**Finding a crystal with a wanted surface energy among films with (11-20) faces that contain phosphorus**

The task is to pick from 12 films with (11-20) faces that contain phosphorus the one whose surface energy is 0.577 J/m², to within 0.010 J/m². Each candidate in turn is calculated with MACE-MPA-0+D3(BJ), using MACE 0.3.16. Each candidate's mean nearest-neighbour distance, taken from earlier calculations:

```
candidate          crystal structure   film  mean nearest-neighbour distance (Å)
Ga4InAs2P3(11-20)                R3m  6.0 Å                                 2.38
CaCdGeP2(11-20)               P6_3mc  4.0 Å                                 2.53
Al5As3P2(11-20)                  R3m  5.9 Å                                 2.37
Al4GaSb4P(11-20)                 R3m  6.4 Å                                 2.54
Al2InP2N(11-20)                 P3m1  5.6 Å                                 2.16
In5Sb2AsP2(11-20)                R3m  8.7 Å                                 2.62
In2AsP(11-20)                    R3m  8.6 Å                                 2.56
In2PN(11-20)                    P3m1  7.8 Å                                 2.22
In4AsP3(11-20)                   R3m  6.3 Å                                 2.54
GaP(11-20)                  wurtzite  3.9 Å                                 2.30
Al2PN(11-20)                    P3m1  3.5 Å                                 1.91
In5As3P2(11-20)                  R3m  4.2 Å                                 2.56
```

Among films with (11-20) faces that contain phosphorus, those with a larger mean nearest-neighbour distance mostly have a lower surface energy, according to earlier results. The search follows this.

First comes In5As3P2(11-20), with a result of 0.619 J/m². We need to come down, so we choose In5Sb2AsP2(11-20), whose mean nearest-neighbour distance is larger, at 2.62 Å. This gives 0.576 J/m². The target was 0.577 J/m², and this crystal meets it. We stop after two runs.